# A screen of crystals that contain indium by band gap

We looked among 11 crystals that contain indium for one whose band gap came to 1.202 eV, within 0.090 eV, calculating one candidate after another with mBJ in VASP 6.6.1. All crystal structures had been relaxed beforehand using PBE.

The table gives the mean atomic mass of each candidate, known in advance.

```
candidate     structure  mean atomic mass (u)
In4AsP3            Amm2                    78
YAl2InAs4N8          Cm                    42
In4AsPO10            P1                    45
AlIn3Sb2P2           Cm                    85
AlIn2SbAs2         Imm2                    88
Sc2Al3InN6           Cm                    31
GaInSb2          Pmn2_1                   107
Ga2In3As2P3          Cm                    73
Sc3InN4           Pm-3m                    38
In4AsP3           P-43m                    78
AlGaIn3As2P3         Cm                    68
```

For crystals that contain indium, earlier results suggested that a higher mean atomic mass usually meant a smaller band gap, so the search followed that lead.

GaInSb2 was calculated first. Its band gap came to 0.167 eV. With the result too low, the next pick was In4AsP3 (P-43m), whose mean atomic mass was lower at 78 u. It gave 1.113 eV. The match was close enough to 1.202 eV, and the search among the crystals ended with this one.